## Which of the crystals of space group R3m has the wanted maximum zone-centre phonon frequency without LO shift?

Here the question is which of 13 crystals of space group R3m reaches a maximum zone-centre phonon frequency without LO shift of 298 cm⁻¹, within 20 cm⁻¹. The candidates are calculated with PET-MAD-S 1.6 in UPET, one at a time.

We begin with what is already known. Earlier calculations provide the mean nearest-neighbour distance for every candidate, and these values are collected here.

```
candidate	mean nearest-neighbour distance (Å)
In2SbP	2.625
Al3Ga2AsP4	2.375
ZrTi2Nb2N5	2.177
Al4P3N	2.187
Mg2AsF	2.231
Al2GaInSb4	2.683
GaBSb2	2.383
AlIn3Sb3As	2.639
Ta2NbWC4	2.208
InCuAg2Au	2.778
LiBiTe2	2.836
LiNbO3	1.894
AlCuTe2	2.575
```

The choice is guided by earlier results for crystals of space group R3m. In these, a larger mean nearest-neighbour distance mostly comes with a lower maximum zone-centre phonon frequency without LO shift. First we calculate Ta2NbWC4 and obtain 642 cm⁻¹. This is too high, so a crystal with a larger mean nearest-neighbour distance comes next: InCuAg2Au, with 2.778 Å. It gives 190 cm⁻¹. A straight line through the last two results puts the target at a mean nearest-neighbour distance of about 2.642 Å. Of the remaining candidates, AlIn3Sb3As comes nearest, with 2.639 Å, and gives 304 cm⁻¹. With this result the search ends: this crystal is the one that was looked for.